## Pressure needed to reach a target volume per atom in KScHf2O6 (Amm2)

For KScHf2O6 (Amm2), the question is which pressure gives a volume per atom of 12.529 Å³, within 0.050 Å³. Calculations with r2SCAN, run in VASP, are used to answer it. Calculations are available only at the following settings: 0, 5, 10 and 15 GPa.

The search starts at 0 GPa, and the value there is 13.627 Å³.

The value so far is too high. Since pressure lowers the volume per atom, the next setting to try is 10 GPa, which gives 12.854 Å³.

From the last two runs, a linear estimate places the target at roughly 14.2 GPa. The next run is at 15 GPa, the closest available setting, and yields 12.541 Å³.

That result is close enough to the target of 12.529 Å³, and no further runs are needed.

The complete set of runs described here is given in the table that follows, in chronological order.

```
pressure (GPa)	volume per atom (Å³)
0	13.627
10	12.854
15	12.541
```